## A crystal with a set minimum direct gap among crystals that contain barium

Search over 10 crystals that contain barium. Target minimum direct gap: 3.64 eV within 0.07 eV. Each candidate is a separate PBEsol calculation in GPAW. Before these calculations, the geometries were relaxed with LDA.

The mean atomic mass is already known for every candidate:

| candidate | mean atomic mass (u) |
|---|---|
| BaZr2PbO6 (P4/mmm) | 62 |
| Ba2SrCaTi4O12 (I4/mmm) | 39 |
| Ba3SrTa2O9 (P-3m1) | 67 |
| BaTi2PbO6 (P4/mmm) | 54 |
| BaHf2PbO6 (P4/mmm) | 80 |
| BaClF (half-Heusler) | 64 |
| Ba4TiSnO8 (C2/m) | 60 |
| Ba2LiLaTi4O12 (I4/mmm) | 40 |
| BaZrO3 (cubic perovskite) | 55 |
| Ba2TiSnO6 (P4mm) | 54 |

Among crystals that contain barium, a higher mean atomic mass mostly goes with a larger minimum direct gap. This is known from earlier results. The search uses it to pick candidates. First: Ba2LiLaTi4O12. Result: 1.94 eV. The result is below the target. BaZrO3 has a higher mean atomic mass (55 u) and is tried next. It gives 3.34 eV. Linear estimate: mean atomic mass about 58 u. Closest left: Ba4TiSnO8, at 60 u. Value: 2.98 eV. Ba4TiSnO8 went the wrong way. So the mean atomic mass alone does not decide the result. The search continues. Since the result is too low, the next candidate has a higher mean atomic mass: Ba3SrTa2O9, at 67 u, giving 3.54 eV. That is too low. Next comes a crystal with a higher mean atomic mass: BaHf2PbO6, at 80 u. It gives 3.66 eV. This is the crystal the search was for. The search ends.